## Dependence of the mean nearest-neighbour distance of Bi2SeO2 (I4/mmm) on share of Se replaced by Te

The search determines the share of Se replaced by Te at which the mean nearest-neighbour distance of Bi2SeO2 (I4/mmm) reaches 2.526 Å to within 0.001 Å, using PBEsol calculations in the unnamed plane-wave code. The computed data cover only the settings 0, 25, 50, 75 and 100 %.

Run one, at 100 %, gives 2.548 Å. The next run uses 75 % and gives 2.529 Å. It lies on the only remaining side, because the first run, at an extreme setting, was too high. The last step went the right way but not far enough, so 50 % is next, giving 2.526 Å. As this lies within the tolerance, no further runs are needed. The search took three runs.